## Finding the strain along [100] under uniaxial stress at which GeC3O8 (C2) reaches a target volume per atom

To find the strain along [100] under uniaxial stress that gives GeC3O8 (C2) a volume per atom of 8.88 Å³ (within 0.01 Å³), I ran a series of PBEsol calculations in VASP. Only the following settings can be run: 0, +1, +2 and +3 %.

Starting at +3 %, the calculation gives 9.02 Å³. The value so far is too high. Since stretching a crystal usually gives it more volume, the next setting to try is +1 %, which gives 8.92 Å³. From a straight line through the two most recent results, the target should be at about +0.2 %. The run at 0 %, as close as possible to that, gives 8.88 Å³. This result is close enough to 8.88 Å³, and the search ends after three runs.